**A search of crystals of three elements for a specified minimum optical phonon frequency**

From 9 crystals of three elements, a crystal is to be identified whose minimum optical phonon frequency is 231.63 cm⁻¹, within 4.00 cm⁻¹. The minimum optical phonon frequency is obtained one candidate at a time from PBE+D3(BJ)-ATM calculations in the unnamed plane-wave code.

The mean atomic mass is known for every candidate and is given in the following table.

```
candidate	structure	mean atomic mass (u)
In2SeS	P-3m1	85
GaPO4	I-4	27
Y2InN3	P-3m1	56
LiScS2	R-3m	29
AlPO4	I-4	20
BaSnO3	cubic perovskite	61
BPO4	I-4	18
ZrSnO3	R3m	52
ScInN2	P4/mmm	47
```

The choice is guided by earlier results for crystals of three elements: where the mean atomic mass is higher, the minimum optical phonon frequency mostly takes a smaller value.

Starting with GaPO4, the calculated minimum optical phonon frequency is 138.77 cm⁻¹.

To raise the result, the search moves to a lower mean atomic mass: BPO4, with 18 u, gives 230.99 cm⁻¹.

As this agrees with the target value of 231.63 cm⁻¹ within the tolerance, this crystal is the one sought.